Among 14 crystals that contain aluminium, we looked for an effective electron mass of 0.53 mₑ to within 0.02 mₑ, calculating one candidate at a time with PBE in SIESTA.

Each candidate's band gap had been calculated earlier. These values are given below.

```
candidate,band gap (eV)
Sc2AlGa3N6 (Cm),1.94
AlGa3In2N6 (Pm),0.67
SrHfAl2O6 (R32),3.65
Al4Sb3As (Cm),0.78
YAl2Ga2InN6 (Cm),1.49
La3YAl4O12 (Im-3m),3.30
Al3Sb2As (P3m1),0.41
AlGa5N6 (Cm),2.06
ZnAl6SnN8 (Pm),2.39
LuAlO3 (C2/m),4.16
AlIn2AsP2 (I-4m2),0.81
AlBN2 (R-3m),2.46
Sc2AlInO6 (Cm),3.00
Al2GaSb2As (Imm2),0.47
```

For crystals that contain aluminium, earlier results indicated that the effective electron mass is mostly larger where the band gap is larger. The choice was guided by this.

For SrHfAl2O6, the first candidate, the result was 0.78 mₑ. Since the result was too high, we chose AlGa5N6, with a smaller band gap (2.06 eV). Its result was 0.18 mₑ. From a linear estimate through the last two results, the target lay near a band gap of 2.99 eV. Of the candidates left, Sc2AlInO6 came closest with 3.00 eV. It gave 0.41 mₑ. The last two results, on a straight line, pointed to a band gap of about 3.49 eV. Among those left, La3YAl4O12 (3.30 eV) was nearest. Its result was 0.53 mₑ. This crystal met 0.53 mₑ, which ended the search after four runs.